The question was which of 11 crystals of space group I4/mmm that contain oxygen has an effective electron mass of 0.42 mₑ, within 0.01 mₑ. I calculated the effective electron mass one candidate at a time with PBEsol in VASP 6.6.1. Here is the minimum direct gap for each candidate, taken from earlier calculations:

| candidate | minimum direct gap (eV) |
|---|---|
| K2SrNb2O7 | 1.9 |
| Mg3Sn2O5 | 1.1 |
| Ba3Zr2O7 | 3.2 |
| Mg3Zr2O7 | 1.3 |
| Ba4Sb2O | 0.5 |
| Ba4As2O | 0.5 |
| Na2BeO2 | 2.5 |
| YBiSbBrO4 | 1.5 |
| SrO2 | 2.8 |
| Sr4Sb2O | 1.0 |
| Ca4Sb2O | 1.1 |

To choose, I relied on what earlier results show for crystals of space group I4/mmm that contain oxygen: where the minimum direct gap is larger, the effective electron mass is mostly larger too.

The first candidate was Sr4Sb2O, and its effective electron mass came out as 0.20 mₑ. Since the result was too low, I moved to a crystal with a larger minimum direct gap, Na2BeO2 (2.5 eV), and got 0.43 mₑ. That matches the target of 0.42 mₑ, so the search among the crystals ended here after two runs.